## Finding a target work function among films that contain copper

One candidate at a time, the work function of 14 films that contain copper is calculated with PBE in GPAW until one comes to 5.564 eV, within 0.090 eV. Earlier calculations give the mean nearest-neighbour distance of each candidate:

| candidate | crystal structure | film | mean nearest-neighbour distance (Å) |
|---|---|---|---|
| Fe2CuAuBi2(001) | P-4m2 | 7.6 Å | 2.7035 |
| CoCu2Ag(110) | P4/mmm | 7.6 Å | 2.5004 |
| CdCu2(110) | I4/mmm | 4.4 Å | 2.5077 |
| LiCo2CuSi4(010) | – | 12 Å, Li at the surface | 2.3395 |
| Al3InCu2(110) | Fmm2 | 8.7 Å | 2.5553 |
| Al3Cu5Bi2(110) | – | 10 Å, Bi at the surface | 2.5913 |
| Li3Zn4Cu(111) | – | 14 Å, Cu at the surface | 2.5271 |
| AlCu(11-20) | R-3m | 8.3 Å | 2.5733 |
| TaCu(11-20) | R-3m | 5.6 Å | 2.5916 |
| CuSe2(010) | Pnnm | 12.5 Å | 2.4415 |
| CuAgF4(001) | P2_1/c | 8.6 Å | 1.9098 |
| Al6CuPt2(10-10) | P-3m1 | 3.6 Å | 2.4479 |
| InCuO2(10-10) | R-3m | 5.8 Å | 1.8895 |
| MgCuAs(001) | P4/nmm | 19.0 Å | 2.6273 |

Among films that contain copper, a larger mean nearest-neighbour distance mostly goes with a smaller work function, according to earlier results. The search uses this. First calculated: CuSe2(010), at 5.108 eV. Since the value is below the target, a candidate with a smaller mean nearest-neighbour distance follows: LiCo2CuSi4(010), at 2.3395 Å. Result: 2.545 eV. Against expectation, LiCo2CuSi4(010) moved the result away from the target. The mean nearest-neighbour distance is a rough guide only. Since the value is below the target, a candidate with a smaller mean nearest-neighbour distance follows: InCuO2(10-10), at 1.8895 Å. Result: 5.554 eV. The target value 5.564 eV is met by this crystal, and the search stops.